### ZrTiPb2O6 (P4mm): setting the minimum direct gap by biaxial strain in the (001) plane

At which biaxial strain in the (001) plane does the minimum direct gap of ZrTiPb2O6 (P4mm) reach 3.850 eV, within 0.030 eV? Calculations with HSE06 in the unnamed plane-wave code answer this. Structures used here were relaxed beforehand with PBEsol. Sampling is restricted to -2.4, -1.2, 0, +1.2 and +2.4 %, with nothing in between.

A first calculation at 0 % returns 3.421 eV. Since the value is too low and a single run cannot tell the direction, +2.4 % is tried next, giving 3.175 eV. Since the last step moved away from the target, the next run is at -1.2 % on the other side, giving 3.639 eV. Drawing a straight line through the last two points puts the target near -2.8 %, so -2.4 % comes next and gives 3.847 eV. The target of 3.850 eV is met within the tolerance, and the search is complete after four runs.